Which of the crystals that contain potassium reaches the wanted band gap?

Among 11 crystals that contain potassium, we look for a band gap of 3.9 eV, within 0.1 eV. One candidate at a time, PBE calculations in Quantum ESPRESSO give the band gap. The following table gives the formation energy of the candidates, taken from earlier calculations.

```
candidate	formation energy (eV/atom)
RbKCa2F6 (Fm-3m)	-3.449
KLiH2O2 (Amm2)	-1.262
K4Bi3 (Cmcm)	-0.361
K2ClF (Pma2)	-2.269
KTaO3 (cubic perovskite)	-2.663
CsKTeCl6 (F-43m)	-1.315
Cs3KBr4 (Im-3m)	-1.812
KLiTaNbO6 (C2)	-2.573
CsKF2 (P4/mmm)	-2.661
K2Zn3P2I2 (Ima2)	-0.651
K2HCl (R-3m)	-1.086
```

We choose candidates using a trend from earlier results for crystals that contain potassium: where the formation energy is higher, the band gap is mostly smaller. We start with K2HCl, which gives 3.7 eV. The result is too low. Next comes KLiH2O2, whose formation energy is lower at −1.262 eV/atom, and it yields 3.1 eV. For KLiH2O2, the value goes the wrong way, which shows that the formation energy is not all that counts. Since the value is too low, we try Cs3KBr4, which has a lower formation energy (−1.812 eV/atom). It gives 3.9 eV. That hits the target: Cs3KBr4 gives 3.9 eV, and the search ends after three runs.